**Adjusting the pressure to bring KAlMo2O8 (P-3m1) to a target volume per atom**

Search for the pressure that brings the volume per atom of KAlMo2O8 (P-3m1) to 14.446 Å³, within 0.100 Å³, using PET-OMat-S calculations in UPET 0.3.1. We are restricted to 0, 1.5, 3, 4.5 and 6 GPa. Any other setting cannot be run.

Began at 0 GPa and got 16.640 Å³. 1.5 GPa next, because the value is too high and pressure lowers the volume per atom. Result: 15.790 Å³. A straight line through the last two runs reaches the target at about 3.9 GPa. Nearest available setting is 4.5 GPa, which gives 14.814 Å³. The last two runs, joined by a straight line, meet the target at roughly 5.6 GPa. Using 6 GPa, the nearest available, gives 14.464 Å³. Inside the tolerance, so search finished. Total: four runs.